## Finding the share of Cl replaced by Br that gives Cs6Cl4O (R-3c) the wanted mean nearest-neighbour distance

The task is to find out at which share of Cl replaced by Br the mean nearest-neighbour distance of Cs6Cl4O (R-3c) equals 3.1023 Å, within 0.0030 Å, using calculations with PBEsol in the unnamed plane-wave code. For this question, the runs are limited to 0, 25, 62.5, 75 and 100 %. Other settings cannot be computed here.

At 100 %, the first calculation gives 3.1188 Å. Here is what we know so far: the first run used the end of the range, and its value is too high. The remaining settings all lie on one side of it. Trying 75 % next, we get 3.1036 Å. That is close enough to the target of 3.1023 Å, so the search stops here after two runs.